Calculations with PBEsol in VASP are used to find, among 11 crystals that contain zinc, one whose volume per atom is 15.46 Å³ within 0.60 Å³. Candidates are taken one at a time. The search is guided by the mean atomic mass, known for all candidates and given below.

| candidate | mean atomic mass (u) |
|---|---|
| MgZn2Au (Heusler) | 88 |
| ScZnAlSnN4 (Pm) | 39 |
| ScZn5 (P6/mmm) | 62 |
| Zn3HgSe2S2 (Amm2) | 77 |
| LuZnSn (Ima2) | 120 |
| Mg2Zn3CdTe2Se4 (Cm) | 77 |
| ZnIn6SiN8 (Pm) | 56 |
| ZnSn4Te4Se (R3m) | 113 |
| Zn2Hg4Te3S3 (P3m1) | 118 |
| Zn2SnO4 (I-42d) | 45 |
| Zn3Se2S (Imm2) | 64 |

The choice is guided by earlier results for crystals that contain zinc: within that group, those with a higher mean atomic mass mostly show a larger volume per atom.

First, Zn3Se2S is calculated, giving a volume per atom of 21.30 Å³.

The value is too high. A crystal with a lower mean atomic mass is taken next, Zn2SnO4 (45 u), and gives 12.47 Å³.

A linear estimate from the last two results places the target at a mean atomic mass of about 51 u. The nearest remaining candidate is ZnIn6SiN8, at 56 u, which yields 14.37 Å³.

A straight line through the last two results puts the target at a mean atomic mass of about 62 u. Of the candidates left, ScZn5 comes closest (62 u), and it gives 15.43 Å³.

This crystal matches the target within the tolerance and is the one sought.